We seek, among 8 crystals of space group P-4m2, a crystal with a Grüneisen parameter of 1.153 to within 0.020. Each candidate is calculated in turn with LDA, using VASP 6.6.1. As a starting point, the following table lists the shear modulus for each candidate, as known from earlier calculations.

```
candidate  shear modulus (GPa)
HgCdSe2                   15.2
B2AsN                    183.6
CdZnS2                    25.6
Al2PN                     61.0
MgZnTe2                   16.8
ZnCdTe2                   19.2
Cd2TeSe                   15.3
ZnBeSe2                   40.7
```

The candidates are chosen with a rule drawn from earlier results for crystals of space group P-4m2, in which those with a higher shear modulus have mostly shown a larger Grüneisen parameter.

Taking HgCdSe2 as the first candidate, we obtain a Grüneisen parameter of 0.236.

To raise the result, a crystal with a higher shear modulus is chosen, namely B2AsN at 183.6 GPa, and it yields 1.164.

That agrees with 1.153 within the tolerance, so this crystal is the one we were looking for.